The task is to find, among 10 crystals that contain magnesium, a crystal with a formation energy of -1.671 eV/atom give or take 0.060 eV/atom. We work through the candidates one by one, using PBEsol in ABINIT 10.8.3. Here is the mean atomic mass of each candidate, known before the search begins.

| candidate | mean atomic mass (u) |
|---|---|
| Ba2Mg4Bi3As (Cm) | 107.4 |
| MgZn4O5 (R3m) | 36.6 |
| KMgF3 (cubic perovskite) | 24.1 |
| MgZnCd2O4 (R3m) | 47.3 |
| MgPbSe2 (R-3m) | 97.4 |
| Mg3ZnSe4 (Pm-3m) | 56.8 |
| MgSe (NiAs type) | 51.6 |
| Mg4Ag3AuSb4 (P-43m) | 92.1 |
| Mg2Cd (antifluorite) | 53.7 |
| MgHfN2 (I4_1/amd) | 57.7 |

Among crystals that contain magnesium, a higher mean atomic mass usually goes with a higher formation energy, according to earlier results. This helps us decide which candidate to try next. The search opens with KMgF3, whose calculated formation energy is -3.292 eV/atom. The result is below the target. We therefore move to a higher mean atomic mass and try MgHfN2 (57.7 u), which gives -1.617 eV/atom. This is the crystal we were looking for.